The task is to find the biaxial strain in the (110) plane at which TiCrN2 (P4/mmm) has a volume per atom of 8.768 Å³, allowing a deviation of 0.030 Å³. To do so, we perform calculations with PBEsol in Quantum ESPRESSO. In the present case, a calculation can be run at -2.4, -1.2, 0, +1.2 and +2.4 % only.

Our starting point is 0 %, which gives 8.932 Å³. Our result is too high, and we use what is known to decide the next step. As stretching a crystal usually gives it more volume, the appropriate setting is -1.2 %. With it we obtain 8.764 Å³. This is within the tolerance of the target, so the search ends here after two runs. An interpolation between the runs suggests that the value of exactly 8.768 Å³ corresponds to roughly -1.17 %.